Selection by electron affinity within a set of films with (010) faces

We sought to identify which of 14 films with (010) faces has an electron affinity of 4.504 eV, to within 0.100 eV, by calculating the electron affinity of one candidate at a time with HSE06@PBE in GPAW 26.7.0. The geometries were taken from earlier relaxations performed with PBEsol. For reference, the previously calculated band gap of each candidate is given in the table.

| candidate | crystal structure | film | band gap (eV) |
|---|---|---|---|
| BiF3(010) | Pnma | 7.2 Å | 5.9 |
| LiLa2TaO6(010) | P2_1/c | 11.5 Å | 5.2 |
| Zn3SeS2(010) | Imm2 | 11.6 Å | 3.1 |
| AlGaIn2As4(010) | Cm | 6.2 Å | 0.9 |
| AlGa4InAs2P4(010) | Cm | 11.9 Å | 1.5 |
| Al2GaP3(010) | – | 12 Å, P at the surface | 2.0 |
| CaMgC2N4(010) | C2/m | 8.6 Å | 4.1 |
| MgCd2Te3(010) | Imm2 | 6.9 Å | 2.5 |
| Al4GaAs5(010) | Imm2 | 10.1 Å | 1.4 |
| SiGeN2O(010) | Cc | 8.5 Å | 3.8 |
| Mg2ZnO3(010) | Immm | 8.5 Å | 4.2 |
| SiGeAs2O(010) | Cc | 12.7 Å | 1.5 |
| NbNO(010) | P2_1/c | 7.5 Å | 1.9 |
| SiGe5(010) | Imm2 | 12.0 Å, H-capped | 1.4 |

Earlier data for films with (010) faces suggest that the band gap and the electron affinity vary in opposite directions: where the band gap is larger, the electron affinity is mostly smaller. The choice of candidates followed this pattern.

1. The search started with Zn3SeS2(010), yielding 3.408 eV.
2. To raise the value, a candidate with a smaller band gap was selected. AlGa4InAs2P4(010), with 1.5 eV, gave 4.128 eV.
3. Since the value was too low, Al4GaAs5(010) was calculated next, its band gap of 1.4 eV being smaller. The result was 4.226 eV.
4. The result lies below the target. The next candidate, AlGaIn2As4(010), has a smaller band gap (0.9 eV) and gave 4.497 eV.

As the value lies within the tolerance, this is the crystal sought, found after four runs.